# Locating the share of Sb replaced by As at which GaAlSb2 (P-4m2) attains a target density

Calculations with PET-OMAD-S (UPET) are used to find the share of Sb replaced by As that brings the density of GaAlSb2 (P-4m2) to 4.74 g/cm³, within 0.02 g/cm³. Calculations are available only at the following settings: 0, 25, 50, 75 and 100 %.

At 100 %, the initial calculation yields 4.48 g/cm³.

With the first result, obtained at the end of the range, lying below the target, the remaining candidates all lie on one side. 75 % follows and yields 4.63 g/cm³.

From a straight line through the last two runs, the target lies at about 57 %. The run at 50 %, the closest available setting, gives 4.75 g/cm³.

This agrees with the target within the tolerance. The search ends after three runs.